Target: a volume per atom of 11.75 Å³ for GaN (wurtzite), within 0.02 Å³. The setting to vary is the biaxial strain in the (0001) plane. All runs use rSCAN in GPAW. Settings are fixed in advance. They are -1, -0.5, 0, +0.5 and +1 %, and runs are possible at these only.

A first calculation at 0 % gives 11.68 Å³. So far the result is too low. Since stretching a crystal usually gives it more volume, the search moves to +1 %. That run gives 11.85 Å³. The last two runs suggest, on a straight line, a setting of about +0.41 %. The nearest available one is +0.5 %. At +0.5 %, the value is 11.76 Å³. That is close enough to 11.75 Å³. No further runs are needed.